We want the strain along [0001] under uniaxial stress that brings the maximum zone-centre phonon frequency without LO shift of Ag (hcp) to 151.9 cm⁻¹, with a tolerance of 0.6 cm⁻¹. To find it, we run calculations with PBE in VASP at several settings. Keep in mind that results can be obtained for -1, -0.5, 0, +0.5 and +1 % only, so those are the settings we can check.

At 0 %, the first calculation gives 158.0 cm⁻¹. We are above the target and need a second point to find the direction. At -0.5 %, the result is 161.0 cm⁻¹.

Drawing a straight line through the last two points, we expect the target near +1.02 %. We run the closest setting, +1 %, and get 151.9 cm⁻¹. That is close enough to the target of 151.9 cm⁻¹, and we can stop.